This section follows a search for the biaxial strain in the (010) plane at which the minimum direct gap of AlB2N3 (Cmc2_1) equals 4.11 eV within 0.03 eV, using PBE in VASP. We cannot choose the setting freely, because runs are possible only at -1.6, -0.8, 0, +0.8 and +1.6 %.

We start at 0 % and obtain 4.45 eV.

We are above the target, and with only one run the way forward is not clear. At +0.8 % the value is 4.58 eV.

A straight line through the last two runs reaches the target at about -2.09 %. The nearest setting available is -1.6 %, which gives 4.11 eV.

This agrees with the target within the tolerance, which concludes the search.